The aim is to find the thickness of a film with (11-20) faces at which InCuO2 (R-3m) has a mean nearest-neighbour distance of 1.897 Å, to within 0.001 Å. Each trial setting is calculated with r2SCAN using the unnamed plane-wave code. Runs are available at 5, 6.7, 8.4 and 10.1 Å and at no other settings.

The search opens with a run at 6.7 Å, which gives 1.894 Å. That is below the target. To learn which way to go we need a second point, and at 5 Å the result is 1.883 Å.

Since the last step took us away from the target, the next setting is 10.1 Å, on the other side. It gives 1.900 Å. The target is bracketed by the runs at 6.7 Å and 10.1 Å. A run at 8.4 Å, in between, gives 1.897 Å. That is within the tolerance, and the search stops here, after four runs in total.